The aim was to identify, among 14 crystals of space group Ibam, a crystal whose density is 7.0 g/cm³ to within 0.1 g/cm³, with each candidate calculated in turn by PET-MAD-S 1.6 in UPET. Each candidate's mean atomic mass, known in advance, is listed below.

```
candidate   mean atomic mass (u)
Na2SnAs2                      63
Sr2ZnBi2                     132
Rb2SnAs2                      88
Na2CdAu4S4                    98
Ba2I2O                       109
Cs2SnAs2                     107
Ba2SI2                       112
Cs2CdAu4S4                   118
Ba2ZnBi2                     152
Ba2ZnSb2                     117
K2CdAu4S4                    101
Ca2ZnBi2                     113
La2NCl3                       66
K2SnAs2                       69
```

For crystals of space group Ibam, earlier results indicate that the density is mostly higher where the mean atomic mass is higher. We use this to guide the choice.

The first candidate is Na2SnAs2, with a calculated density of 3.7 g/cm³.

Being too low, this led us to a candidate with a higher mean atomic mass, namely Cs2CdAu4S4 (118 u), for which the calculation gives 7.0 g/cm³.

This matches the target of 7.0 g/cm³ within the tolerance, so this crystal is the one in question.